## Density of states near the Fermi level of TiTeSe (P-3m1) as a function of biaxial strain in the (0001) plane

Goal: find the biaxial strain in the (0001) plane at which the density of states near the Fermi level of TiTeSe (P-3m1) reaches 0.466 states/eV per atom, within 0.002 states/eV per atom. Calculations with LDA in CP2K. Runs are possible only at -2, -1, 0, +1 and +2 %.

The starting run, at 0 %, yields 0.505 states/eV per atom. The value is above target. To find the direction, a second run at -2 % gives 0.592 states/eV per atom. Straight-line estimate: +0.9 %. Next run at +1 %, the nearest available, returns 0.471 states/eV per atom. Moving further in the same direction, to +2 %: 0.465 states/eV per atom. This result is close enough to 0.466 states/eV per atom, and the search ends.